The aim is to find, among 10 crystals of space group C2, one with a volume per atom of 23.3 Å³ to within 0.6 Å³. Each candidate was calculated in turn with PBEsol in VASP.

The mean atomic mass is already known for each candidate:

| candidate | mean atomic mass (u) |
|---|---|
| NaLi3V4O12 | 22.0 |
| Y2ScAl2GaN6 | 35.9 |
| NaAl2Ag3B2S8 | 42.4 |
| Al2GaIn2Sb5 | 96.2 |
| Al2GaIn2P5 | 50.8 |
| ZrTiSi3Ge | 49.3 |
| Mg6TeSe3S2 | 47.9 |
| Zn2CuO3 | 40.4 |
| Al2GaIn2As5 | 72.8 |
| La3YTe4O4 | 90.0 |

For crystals of space group C2, earlier results show that a higher mean atomic mass mostly goes with a larger volume per atom. The choice of candidate follows this.

1. Starting with Al2GaIn2Sb5, we obtain 31.1 Å³.
2. The value is too high, so the next candidate, Al2GaIn2As5, has a lower mean atomic mass (72.8 u). It yields 24.8 Å³.
3. Too high. A lower mean atomic mass should help, so Al2GaIn2P5 (50.8 u) comes next, giving 22.2 Å³.

The search ends without a match. Judging by the results so far and the rule that guided the search, the crystal sought should have a mean atomic mass between 50.8 u and 72.8 u, but none of the untried candidates falls within that range. The closest result was that of Al2GaIn2P5, at 22.2 Å³.